We look among 13 crystals that contain hafnium for one with a band gap of 2.46 eV, within 0.10 eV. Each candidate is calculated separately with revTPSS in VASP.

The mean nearest-neighbour distance of every candidate is already known from previous calculations. The values are collected here:

<table>
<tr><th>candidate</th><th>structure</th><th>mean nearest-neighbour distance (Å)</th></tr>
<tr><td>HfTa2C3</td><td>P-3m1</td><td>2.24</td></tr>
<tr><td>HfPbO3</td><td>P4mm</td><td>2.14</td></tr>
<tr><td>HfTiO4</td><td>R-3m</td><td>2.11</td></tr>
<tr><td>HfTaC2</td><td>P-3m1</td><td>2.29</td></tr>
<tr><td>HfSnPb2O6</td><td>P4/mmm</td><td>2.21</td></tr>
<tr><td>HfC</td><td>zinc blende</td><td>2.17</td></tr>
<tr><td>HfTi2C3</td><td>P-3m1</td><td>2.20</td></tr>
<tr><td>HfO2</td><td>P4_2/mnm</td><td>2.09</td></tr>
<tr><td>Zr2HfS6</td><td>P-3m1</td><td>2.54</td></tr>
<tr><td>HfTa5C6</td><td>P-3m1</td><td>2.23</td></tr>
<tr><td>ZrHf2TiO8</td><td>I-42m</td><td>1.98</td></tr>
<tr><td>HfSnO4</td><td>Cmmm</td><td>2.08</td></tr>
<tr><td>HfTa2NbV2C4</td><td>Pm</td><td>2.14</td></tr>
</table>

For crystals that contain hafnium, earlier results suggest a simple rule: a larger mean nearest-neighbour distance usually means a smaller band gap. We let this rule steer the search.

1. The first calculation, for ZrHf2TiO8, gives 3.40 eV.
2. The value exceeds the target, so HfSnO4, with a larger mean nearest-neighbour distance of 2.08 Å, comes next and gives 2.41 eV.

This is the crystal that meets the target of 2.46 eV, so the search is complete.